### Determination of the share of Cs replaced by Rb required for a target mean nearest-neighbour distance in CsH (rock salt)

Calculations at the r2SCAN level with GPAW were used to find the share of Cs replaced by Rb for which the mean nearest-neighbour distance of CsH (rock salt) equals 3.08 Å to within 0.01 Å. Only the settings 0, 25, 50, 75 and 100 % could be sampled in the calculations.

The search was started at 25 %, where 3.14 Å was found. The value was too high. To establish the direction of the change, a further run was carried out at 0 %, which gave 3.18 Å. The result moved away from the target. A run at 50 %, on the other side, gave 3.10 Å. As the target had not yet been reached, the setting was moved further to 75 %, where 3.05 Å was obtained. The target of 3.08 Å falls between the results obtained with 50 % and 75 %, which are neighbouring settings, yet neither result lies within the tolerance. The nearer value, 3.10 Å, corresponds to 50 %. An estimate of approximately 60 % is obtained by linear interpolation.